The aim is to find, among 11 films with (111) faces, one with a work function of 3.9 eV (tolerance 0.1 eV). Each candidate is calculated in turn with PBEsol in VASP. Each candidate's mean nearest-neighbour distance, from earlier calculations:

```
candidate	crystal structure	film	mean nearest-neighbour distance (Å)
Mg3Si2Pb(111)	–	15 Å, Pb at the surface	2.76
Co3Mo(111)	Cu3Au type	4.1 Å	2.38
LaSn3(111)	Cu3Au type	10.9 Å	3.21
TaCo3(111)	Cu3Au type	8.3 Å	2.47
FePd3(111)	Cu3Au type	11.0 Å	2.63
TiNi3(111)	Cu3Au type	8.2 Å	2.45
Sc9InCd2(111)	–	8 Å, Cd at the surface	3.09
Fe2Au3(111)	–	12 Å, Fe at the surface	2.70
CdPt3(111)	Cu3Au type	11.5 Å	2.78
Fe3Ni(111)	Cu3Au type	4.0 Å	2.46
CoSi2(111)	fluorite	15.4 Å	2.29
```

Earlier results show that, for films with (111) faces, the work function is mostly smaller when the mean nearest-neighbour distance is larger. This guides which candidate comes next.

The search begins with CdPt3(111), at 5.1 eV. Above the target, hence LaSn3(111) next, whose mean nearest-neighbour distance of 3.21 Å is larger. Result: 3.7 eV. A straight line through the last two results puts the target at a mean nearest-neighbour distance of about 3.15 Å. Closest among those left is Sc9InCd2(111) (3.09 Å), which gives 3.8 eV. The target, 3.9 eV, is met within tolerance, so the search ends with this crystal after three runs.